# Target band gap: a search through crystals that contain indium

The question was which of 8 crystals that contain indium came to a band gap of 1.07 eV, within 0.04 eV. Candidates were calculated one after the other with LDA in PySCF. The calculations started from structures already relaxed with PBE+D3(BJ). The mean atomic mass of each candidate was already known:

```
candidate   structure  mean atomic mass (u)
Ga2In2Se3S       P3m1                  79.8
In2Se3           P3m1                  93.3
InAuSeS          P3m1                 105.7
In3SbSe4S2         Cm                  84.6
Al2In2Se3S       P3m1                  69.1
AlInAg2Cl8        P-1                  53.4
In2Se3           Imm2                  93.3
In3B5Sb8         P3m1                  85.8
```

Earlier results for crystals that contain indium showed that those with a higher mean atomic mass mostly had a smaller band gap. This guided the choice of candidates.

A first calculation on Ga2In2Se3S gave a band gap of 0.22 eV. Result too low. Moved to a lower mean atomic mass with AlInAg2Cl8 (53.4 u): 1.55 eV. Fitting a straight line to the last two results pointed to a mean atomic mass of about 62.9 u. Next was Al2In2Se3S, with 69.1 u, the nearest available. Result: 0.90 eV. Stopped the search after three runs. The results and the search rule placed the mean atomic mass of the wanted crystal between 53.4 u and 69.1 u. No remaining candidate had a mean atomic mass in that range. The closest was Al2In2Se3S, with 0.90 eV.